The aim is to identify, among 13 crystals of space group R3m that contain arsenic, a crystal whose shear modulus is 39.5 GPa within 0.9 GPa. Calculations with LDA in CP2K 2026.2 are performed on one candidate at a time. For each candidate the formation energy is known from prior calculations, as set out below.

| candidate | formation energy (eV/atom) |
|---|---|
| Ga2AsP | −0.3693 |
| Al4As3P | −0.5279 |
| Al3GaBiAs3 | −0.2804 |
| ScAsTe2Se | −0.7661 |
| AsPTe2Se | −0.0023 |
| Al7AsP6 | −0.6142 |
| Al3GaSbAs3 | −0.3511 |
| BiAsTe2S | −0.1777 |
| Al2SbAs | −0.3110 |
| Hg2AsBr | −0.2079 |
| SbAsTe2Se | −0.1182 |
| AlAsPN | −0.0855 |
| SbAsTeSe2 | −0.0992 |

For crystals of space group R3m that contain arsenic, the shear modulus has been found in most cases to decrease as the formation energy increases, which informs the selection of the next candidate. The first candidate is SbAsTe2Se, and its shear modulus comes out at 26.9 GPa. This result is too low, so a crystal with a lower formation energy is taken next: Al3GaSbAs3, whose formation energy is −0.3511 eV/atom. It gives 39.7 GPa. With this value the search is complete, as this crystal meets the requirement.